**Finding the biaxial strain in the (0001) plane that brings Sn3Se2S4 (P3m1) to a chosen minimum direct gap**

We look for the biaxial strain in the (0001) plane that brings the minimum direct gap of Sn3Se2S4 (P3m1) to 1.07 eV, within 0.03 eV, using PBE+D3(BJ) calculations in VASP 6.6.1. Each candidate setting must come from this list: 0, +1.2, +2.4 and +3.6 %.

At 0 %, the calculation returns 1.16 eV. The search starts at an extreme setting, and the value there is too high. That leaves only one direction to go. Setting +1.2 % comes next and yields 1.08 eV. This one is within the tolerance, and the search finishes.